Which of 14 crystals of space group I4mm has a maximum zone-centre phonon frequency without LO shift of 298.73 cm⁻¹, within 20.00 cm⁻¹? The maximum zone-centre phonon frequency without LO shift is calculated with PET-OMat-S in UPET, one candidate at a time.

Values of the bulk modulus are available for all candidates from earlier calculations. They are set out in the following table.

```
candidate	bulk modulus (GPa)
ScVHg	91
YSc2In2N5	164
Al6CuIrMo	106
CdRhGe3	78
HfTiNbN3	260
Co3Ni2Pd2	182
HfTiCrN3	240
HfTiVN3	248
Ni6SbSe2	118
CoNiCu	175
WMoN2	227
BaFe2AsP	79
Fe2Co2Ni	167
ZrHf2CN2	241
```

Earlier results for crystals of space group I4mm show that a higher bulk modulus mostly goes with a higher maximum zone-centre phonon frequency without LO shift. This is used to guide the choice of candidates.

The search is begun with YSc2In2N5, for which 595.37 cm⁻¹ is obtained. The value exceeds the target. Next, CdRhGe3 is chosen for its lower bulk modulus (78 GPa), and 220.40 cm⁻¹ is obtained. By a straight line through the last two points, the target lies near a bulk modulus of 96 GPa. ScVHg, with 91 GPa, comes closest and gives 220.62 cm⁻¹. As the value lies below the target, Ni6SbSe2 is selected, having a higher bulk modulus of 118 GPa. It gives 283.77 cm⁻¹. The target, 298.73 cm⁻¹, is met by this crystal, which is therefore the one sought.